Screening crystals that contain oxygen by band gap

We search 9 crystals that contain oxygen for a band gap of 0.47 eV within 0.10 eV, computing one candidate at a time with PBEsol in GPAW. The following table shows, for each candidate, the formation energy that earlier calculations report.

| candidate | structure | formation energy (eV/atom) |
|---|---|---|
| WPbO5 | I4mm | −1.3719 |
| BaY2PdO5 | Immm | −2.5625 |
| BaSrZr2O6 | R3m | −3.3595 |
| TiSiP2O | Cc | −0.9331 |
| Cd4SiGeO8 | P3m1 | −1.5526 |
| Zr2NbO6 | Immm | −3.1296 |
| SrO | rock salt | −2.7925 |
| BaCaIrO4 | I4mm | −1.9575 |
| Ba3ZrHf2O9 | P4/mmm | −3.3984 |

Past results for crystals that contain oxygen guide the search. In these crystals a higher formation energy mostly means a smaller band gap. The first candidate is Ba3ZrHf2O9, and its band gap comes out as 3.28 eV. Too high, so you choose Cd4SiGeO8, whose formation energy is higher at −1.5526 eV/atom. The calculation gives 1.03 eV. A linear estimate from the last two results points to a formation energy near −1.0932 eV/atom. The closest remaining candidate is TiSiP2O (−0.9331 eV/atom), which yields 0.00 eV. The last two points suggest, on a straight line, a formation energy of roughly −1.2158 eV/atom. Among the remaining crystals WPbO5 is closest, at −1.3719 eV/atom. Its result is 0.53 eV. That matches the target of 0.47 eV, and the search ends after four runs.